Sought: the strain along [001] under uniaxial stress that brings the band gap of HfWO5 (Pmn2_1) to 1.16 eV, within 0.01 eV. Each run uses r2SCAN in VASP. The available settings are -1.5, -1, -0.5 and 0 %. No other setting can be run.

The first run, at 0 %, gives 1.25 eV. The search began at the limit of the available settings, and the result there was too high. With only one direction left open, the next run took −1 % and returned 1.19 eV. The last two runs, joined by a straight line, point to about −1.50 %. At −1.5 %, the nearest available setting, the result is 1.16 eV. Since the result is within the tolerance, the search ends.